### Tuning the minimum direct gap of MoO3 (P2_1/m) by biaxial strain in the (001) plane

Calculations with MS-B86bl, run in VASP, were set up to find the biaxial strain in the (001) plane at which the minimum direct gap of MoO3 (P2_1/m) reached 2.953 eV, give or take 0.020 eV. The calculations started from structures that had already been relaxed with r2SCAN+rVV10. Only a fixed set of settings was available for the simulations: -1.5, -1, -0.5 and 0 %.

A first calculation at -1.5 % yielded 2.740 eV. The first run had used the setting at one end of the range, and its value came out too low. That left only settings on one side, so the next run used -0.5 %, which gave 2.920 eV. The change was in the right direction but too small, so 0 % was tried next and gave 3.004 eV. Neither of the two neighbouring settings, -0.5 % and 0 %, gave a result within the tolerance, even though 2.953 eV lay between their values. The best of them was -0.5 %, with 2.920 eV. A straight line between the two results met the target at roughly -0.30 %.